### Zr2HfPb3O9 (P3m1): finding the right biaxial strain in the (0001) plane for a target volume per atom

This search looks for the biaxial strain in the (0001) plane that brings the volume per atom of Zr2HfPb3O9 (P3m1) to 14.2 Å³ (tolerance 0.1 Å³). Calculations use PBEsol in GPAW 26.7.0. The available settings are limited to -1.5, 0, +1.5 and +3 %, and the answer must be sought among these.

At 0 % the first run comes out at 14.4 Å³.

The value so far is too high. Since stretching a crystal usually gives it more volume, the next run uses −1.5 %, which gives 14.2 Å³. That matches 14.2 Å³ within the tolerance. Search finished.